**Thickness of a hydrogen-capped film with (11-20) faces required for a given minimum direct gap of SiGe3 (P3m1)**

For SiGe3 (P3m1), the thickness of a hydrogen-capped film with (11-20) faces is varied until the minimum direct gap equals 1.96 eV within 0.07 eV. Each run uses HSE06 in VASP. The crystal structures were relaxed beforehand with PBE. For this search, runs are limited to 6, 8, 10 and 12 Å.

The first run, at 8 Å, gives 2.36 eV.

The value is too high. With a single run the direction is unknown, so a second run follows at 6 Å, giving 3.00 eV.

The last step moved the value away from the target. The next run is at 10 Å, on the other side, and gives 1.95 eV.

With this result inside the tolerance of the target, the search is complete.